Searching films that contain oxygen for a target electron affinity

Candidates: 10 films that contain oxygen. Wanted: an electron affinity of 6.2 eV, tolerance 0.1 eV. The electron affinity is computed candidate by candidate with PBE+D4 in VASP. The crystal structures were relaxed beforehand with PBEsol. Table of band gaps, one per candidate, from earlier calculations:

| candidate | crystal structure | film | band gap (eV) |
|---|---|---|---|
| KCaCO3F(11-20) | – | 8 Å, O at the surface | 3.92 |
| GaInO3(0001) | R-3 | 9.4 Å | 1.94 |
| SiO2(0001) | P3_221 | 7.3 Å | 3.65 |
| Bi2TeO2(101) | I4/mmm | 7.6 Å | 0.98 |
| Na2LiN3O6(010) | Imm2 | 10.3 Å | 2.39 |
| Au2O3(010) | Fdd2 | 12.8 Å | 0.26 |
| MgZnO2(110) | P4/mmm | 8.5 Å | 1.28 |
| Si2N2O(110) | Cmc2_1 | 18.8 Å | 3.76 |
| CaSO4(110) | F-43m | 12.0 Å | 4.79 |
| Bi2SeO2(101) | I4/mmm | 11.1 Å | 1.37 |

Earlier results for films that contain oxygen show a trend. Those with a larger band gap mostly have a smaller electron affinity. This guides the choice of the next candidate.

The search starts with Si2N2O(110), which gives 2.9 eV.

The value is too low, so the search moves to a smaller band gap. Au2O3(010) has 0.26 eV, and its result is 6.2 eV.

This crystal fits. The search is complete after two runs.